# Screening crystals that contain nitrogen for a prescribed band gap

Among 17 crystals that contain nitrogen, we look for one with a band gap of 6.2 eV within 0.2 eV. The band gap is calculated for one candidate at a time with PBE0@PBE in GPAW. The geometries used here come from an earlier relaxation with LDA.

The candidates and their known mean atomic masses are listed below.

| candidate | mean atomic mass (u) |
|---|---|
| Ge3N4 (Fd-3m) | 39.13 |
| MgGeN2 (Pna2_1) | 31.24 |
| Ga3AlN4 (Cm) | 36.52 |
| AlIn3N4 (Cm) | 53.43 |
| Si2GeN4 (P2_1/m) | 26.40 |
| InAlN2 (P-6m2) | 42.45 |
| YAlN2 (P-6m2) | 35.98 |
| Sn3N4 (P6_3/m) | 58.88 |
| Sn3N4 (P31c) | 58.88 |
| Al2GaInN4 (I-4) | 36.82 |
| InAlN2 (R3m) | 42.45 |
| HfSi4GeN8 (R3m) | 33.97 |
| GaN (rock salt) | 41.87 |
| MgSiN2 (Pna2_1) | 20.10 |
| Al3InN4 (Pm-3m) | 31.47 |
| Ge2N2O (Cmc2_1) | 37.85 |
| Ge3N4 (I-43d) | 39.13 |

Among crystals that contain nitrogen, a higher mean atomic mass mostly goes with a smaller band gap. This is known from earlier results. We use it to choose the next candidate.

1. The first candidate is Ge3N4 (I-43d), with a band gap of 4.2 eV.
2. The result is below the target. A lower mean atomic mass is chosen next: Si2GeN4, with 26.40 u, which gives 6.1 eV.

This value is within the tolerance. The search ends with this crystal, after two runs.